The density of crystals of space group I4/mmm and the search for a target value

Which of 11 crystals of space group I4/mmm has a density of 12.4 g/cm³, within 0.4 g/cm³? To answer this, we run PBE calculations in VASP 6.6.1, one candidate at a time. Before the search, we collect the known mean atomic mass of every candidate in a table.

```json
[
  {"candidate": "TaNb2", "mean atomic mass (u)": 122},
  {"candidate": "Mn3Sn", "mean atomic mass (u)": 71},
  {"candidate": "Hf4TaN5", "mean atomic mass (u)": 96},
  {"candidate": "Cu2Ir", "mean atomic mass (u)": 106},
  {"candidate": "Zr3Hf2Se10", "mean atomic mass (u)": 95},
  {"candidate": "TaNi2", "mean atomic mass (u)": 99},
  {"candidate": "AlGa2", "mean atomic mass (u)": 55},
  {"candidate": "RbK2Mn2F7", "mean atomic mass (u)": 34},
  {"candidate": "Ge3SeS2", "mean atomic mass (u)": 60},
  {"candidate": "EuNi2Ge2", "mean atomic mass (u)": 83},
  {"candidate": "RbAgS", "mean atomic mass (u)": 75}
]
```

Earlier results for crystals of space group I4/mmm show that those with a higher mean atomic mass mostly have a higher density. I use this to guide the choice. We begin the search with Cu2Ir. Its density comes out as 13.6 g/cm³. This is above the target, so we pick a crystal with a lower mean atomic mass next: TaNi2, with a mean atomic mass of 99 u. It gives 12.4 g/cm³. This matches 12.4 g/cm³ within the tolerance, so the search ends here after two runs.